The aim is the strain along [110] under uniaxial stress that brings the isotopically pure lattice thermal conductivity at 300 K of CeO2 (fluorite) to 11.1 W/(m K) within 0.1 W/(m K). The calculations use PET-OMat-S in UPET. Calculations are available only at 0, +0.8, +1.6 and +2.4 %.

The calculation at 0 %, the starting point, gives 11.7 W/(m K). Because the first run, at the end of the range, produced a value above the target, the search continued on the only side left. The run at +1.6 % gave 10.8 W/(m K). A straight line through the two most recent points meets the target near +1.07 %. The run at +0.8 %, the nearest possible setting, yields 11.1 W/(m K). The result meets the target of 11.1 W/(m K) within the tolerance, ending the search after three runs.